Calculations with PBE in VASP determine the thickness of a film with (010) faces at which NbW (Cmmm) has a density of states near the Fermi level of 0.76 states/eV per atom, to within 0.02 states/eV per atom. Runs are available only at 4.6, 9.1, 13.7 and 18.2 Å.

The first run, at 9.1 Å, gives 0.85 states/eV per atom. Above target, direction not yet known. A second run at 4.6 Å yields 1.28 states/eV per atom.

Moving the other way, to 13.7 Å, gives 0.81 states/eV per atom. The value moved toward the target without reaching it, so the next run goes further, to 18.2 Å. It gives 0.77 states/eV per atom. The target was 0.76 states/eV per atom. This result is within tolerance, and the search stops here.